Using LDA in SIESTA, we look for the biaxial strain in the (0001) plane that brings the density of GaGe2SbTe5 (P3m1) to 6.64 g/cm³, within 0.01 g/cm³. You may choose only among -0.75, 0, +0.75 and +1.5 %, since no other settings can be run.

The first run, at 0 %, gives 6.60 g/cm³. At this point the value is too low. It is known that stretching a crystal usually lowers its density, so the search moves to -0.75 %. The result there is 6.64 g/cm³. Since this is close enough to 6.64 g/cm³, the search is complete.